A shear modulus of 48.76 GPa, with a tolerance of 1.00 GPa, is to be found among 10 crystals that contain copper. Each candidate is calculated separately with EAM in LAMMPS. From earlier calculations, volume per atom is available for every candidate and is given in the table below.

| candidate | structure | volume per atom (Å³) |
|---|---|---|
| Ti7Al4Cu3 | P4mm | 16.216 |
| CoCu | WC type | 11.488 |
| Al2Cu2Pt | C2/m | 13.811 |
| AlCu2Ag2 | Immm | 15.206 |
| TiCu4W | F-43m | 13.227 |
| TaCu5 | P6_322 | 12.321 |
| CuAg | WC type | 14.921 |
| CoNiCu2 | Cmmm | 11.384 |
| Co2Ni3Cu | Cm | 11.180 |
| Cu3Au2 | C2/m | 13.508 |

Earlier results for crystals that contain copper indicate that those with a larger volume per atom mostly have a lower shear modulus, and the choice was guided by this.

1. The first candidate is Ti7Al4Cu3, for which a shear modulus of 26.90 GPa is obtained.
2. Too low a value is obtained, so the search moves to a smaller volume per atom. Al2Cu2Pt, at 13.811 Å³, gives 38.38 GPa.
3. Taking the last two results as a straight line, the target corresponds to a volume per atom of roughly 11.636 Å³. CoCu (11.488 Å³) is the nearest remaining candidate, and 60.97 GPa is obtained for it.
4. A straight line through the last two results puts the target at a volume per atom of about 12.744 Å³. Of the remaining candidates, TaCu5 comes nearest (12.321 Å³), and it gives 48.44 GPa.

This is therefore the crystal that was being looked for, with the target of 48.76 GPa met within tolerance.